At what strain along [001] under uniaxial stress does the band gap of SiGeO4 (Cmmm) come to 3.202 eV? A result within 0.020 eV is accepted, and each run is made with revPBE in GPAW 26.7.0. All structures used here had been relaxed beforehand, with PBEsol. The settings at which a calculation may be performed are restricted to -1.2, 0, +1.2 and +2.4 %.

At +1.2 %, the calculation yields 3.075 eV. As the result lies too low and one run gives no direction, a second calculation is carried out at −1.2 %. It yields 3.333 eV.

If the last two points are joined by a straight line, the target is met at roughly 0.0 %. At 0 %, the nearest setting that can be used, the result is 3.204 eV. Since this lies within the tolerance, no further run is needed.